Which share of Ge replaced by Zr gives Si3Ge3N8 (Pm) a density of 4.186 g/cm³, to within 0.005 g/cm³? We find out by calculating with PBEsol in GPAW. The settings we can actually compute are 0, 33.3, 66.7 and 100 %, and that is the full list.

We start at 0 % and get 4.261 g/cm³. Starting at an end of the range, we get a value that is too high. That leaves one direction to search in. 66.7 % comes next and gives 4.189 g/cm³. That is within the tolerance, so we stop here after two runs.